# A crystal with a wanted Young's modulus among crystals of the Cu3Au type

Problem: which of 15 crystals of the Cu3Au type has a Young's modulus of 55 GPa, within 10 GPa? The Young's modulus is calculated for one candidate at a time with PBE in VASP 6.6.1.

Earlier calculations give the following values of volume per atom for the candidates.

| candidate | volume per atom (Å³) |
|---|---|
| NbNi3 | 12.5 |
| Zr3Al | 21.0 |
| ZnPt3 | 15.2 |
| Co3Pd | 12.1 |
| Ni3Sn | 13.0 |
| TiAg3 | 18.0 |
| LaBi3 | 31.7 |
| Mg3Sn | 22.6 |
| TiNi3 | 11.7 |
| GdTl3 | 27.8 |
| TiPd3 | 15.1 |
| GaPt3 | 15.3 |
| TiPt3 | 15.4 |
| Mn3Pt | 12.1 |
| Pt3Sn | 16.7 |

To guide the choice, we use a trend from earlier results for crystals of the Cu3Au type: those with a larger volume per atom mostly have a lower Young's modulus.

Starting with NbNi3, the calculation gives a Young's modulus of 93 GPa.

To bring the value down, TiPd3 is calculated (volume per atom 15.1 Å³, larger): 230 GPa.

Against the rule of thumb, the result for TiPd3 moved away from the target, so volume per atom is not all that counts. The search continues. To bring the result down, the search picks a crystal with a larger volume per atom: Mg3Sn (22.6 Å³). It gives 59 GPa.

This is the crystal we were looking for, so the search ends.